Screening crystals of three elements by their band gap

Suppose we want a crystal with a band gap of 2.233 eV, give or take 0.200 eV, among 13 crystals of three elements. We calculate the band gap of the candidates one by one with HSE06+D3(BJ), using VASP. The structures themselves come from an earlier relaxation with PBE, not from the method used for the properties. We do not need to calculate the mean atomic mass, because it is already known for all candidates, and the table lists it.

```
candidate,mean atomic mass (u)
ZnSiN2 (Pna2_1),30.37
CuSbSe2 (Pnma),85.81
Zn6Se5S (P3m1),68.27
Na5Li3O4 (P-43m),16.65
ZnCd3Se4 (P-43m),89.81
AlIn5N6 (P3m1),57.09
Hg6Se5S (P3m1),135.87
CsLiCl2 (P4/nmm),52.69
CsSnF3 (cubic perovskite),61.72
CsLiBr2 (P4/nmm),74.91
SiGe3O8 (P-4m2),31.16
Al2AsP (P-4m2),39.96
Ba2ZnBi2 (Ibam),151.60
```

Among crystals of three elements, earlier results show that the band gap is mostly smaller when the mean atomic mass is higher. This guided which candidate we tried.

The first candidate is ZnSiN2, and its band gap comes out as 4.669 eV. The result is above the target. Following the rule of thumb, we turn to a higher mean atomic mass and try CuSbSe2 (85.81 u), which gives 1.252 eV. The last two results define a straight line, which meets the target at a mean atomic mass of about 69.89 u. Of the remaining candidates, Zn6Se5S with 68.27 u is nearest to this, and it gives 2.365 eV. That matches the target of 2.233 eV, and so this crystal is the one sought. The search took three runs in total.